Search among sheets that contain sulfur for a wanted electron affinity

Which of 13 sheets that contain sulfur has an electron affinity of 4.24 eV, within 0.07 eV? To answer this, the electron affinity was calculated for one candidate at a time with PBE+D3(BJ) in GPAW. For reference, the table below lists the band gap of all candidates, taken from earlier calculations.

| candidate | form | band gap (eV) |
|---|---|---|
| SnS2 | parallel, S over S | 1.5 |
| MnS2 | 2 layers | 0.5 |
| Zr2Hf3S10 | 2 layers | 1.0 |
| Li3AlGa2S6 | single layer | 2.8 |
| Mo2TeSe2S | 2 layers | 1.2 |
| CuH2SO5 | single layer | 0.6 |
| ZrHf2Se2S4 | 2 layers | 0.7 |
| HfSn3S8 | single layer | 0.8 |
| Sn4TeSe4S3 | 2 layers | 0.6 |
| ZnPS3 | 3 layers | 2.1 |
| ZrHf2TiS8 | single layer | 0.6 |
| ZnCdP2S6 | 2 layers | 2.1 |
| In3TeSeS | single layer | 1.6 |

In earlier results for sheets that contain sulfur, a larger band gap usually came with a smaller electron affinity. Candidates were selected with this in mind. First in line is SnS2, yielding 5.24 eV. Too high. A crystal with a larger band gap is chosen, Li3AlGa2S6 (2.8 eV), and gives 4.23 eV. This matches 4.24 eV within the tolerance, and the search ends with this crystal.